**Among crystals that contain indium: a crystal with a target band gap**

A band gap of 0.37 eV is wanted, within 0.07 eV. The candidates are 15 crystals that contain indium. Each is calculated in turn, with PW91 in GPAW. Before these calculations, the structures had been relaxed with PBEsol. The mean atomic mass of each candidate is available beforehand. It is shown here.

| candidate | structure | mean atomic mass (u) |
|---|---|---|
| GaInAg2Te4 | I-4 | 113.84 |
| Ga3InN4 | P3m1 | 47.50 |
| InAlN2 | P3m1 | 42.45 |
| InCuAg2 | P3m1 | 98.53 |
| Al2In4As5P | Cm | 76.57 |
| GaInCdO4 | R3m | 51.56 |
| ScAlInN3 | I4mm | 38.13 |
| AlIn5N6 | P31m | 57.09 |
| Al6Ga4InBSb12 | Cm | 84.48 |
| InAlN2 | Pmn2_1 | 42.45 |
| MgGaInO4 | R3m | 38.98 |
| GaIn2SbAs2 | P3m1 | 95.16 |
| AlIn3O6 | Cm | 46.74 |
| In4PN3 | P3m1 | 66.53 |
| GaIn2SbAs2 | Imm2 | 95.16 |

Earlier results are available for crystals that contain indium. They show that those with a higher mean atomic mass mostly have a smaller band gap, and the candidates are chosen accordingly. The first choice is GaInAg2Te4, with a result of 0.25 eV. The result is too low. A lower mean atomic mass is therefore sought. InCuAg2 is chosen (98.53 u), and it gives 0.00 eV. Against the rule of thumb, InCuAg2 led away from the target. Clearly, the mean atomic mass does not decide everything. Further candidates are tried. Since the result is below the target, a crystal with a lower mean atomic mass is chosen next. This is Al2In4As5P, whose mean atomic mass is 76.57 u, and its result is 0.42 eV. This is the crystal that was looked for, and the search ends.